A value of the share of Al replaced by Ga is sought for which Al2AsP (Pmn2_1) has a lattice parameter a of 3.903 Å, within 0.001 Å. The lattice parameter a is calculated with LDA using CP2K 2026.2. Calculations are available only at the settings 0, 25, 50, 75 and 100 %.

The initial run is carried out at 50 % and gives 3.906 Å. As the result is too high and a single run does not indicate the direction, a second calculation is performed at 100 %, yielding 3.897 Å. On a straight line through the last two results the target lies near 67 %. This is approximated by 75 %, which gives 3.903 Å. The result agrees with the target, 3.903 Å, to within the tolerance. The search is therefore stopped.